# Which share of Si replaced by Al gives RuWSi (P-62m) the wanted lattice parameter c

The aim is to find the share of Si replaced by Al at which the lattice parameter c of RuWSi (P-62m) comes to 4.062 Å, within 0.009 Å, using PBE calculations in VASP 6.6.1. Calculations can be carried out only at the following settings: 0, 33.3, 66.7 and 100 %.

The first run, at 66.7 %, gives 4.038 Å.

This is too low, and one run does not show which way to go, so a second run is made at 33.3 %. It gives 3.999 Å.

The last two runs, joined by a straight line, put the target near 87 %. 100 % is the closest available setting and gives 4.061 Å.

The search is complete, since this value is within the tolerance.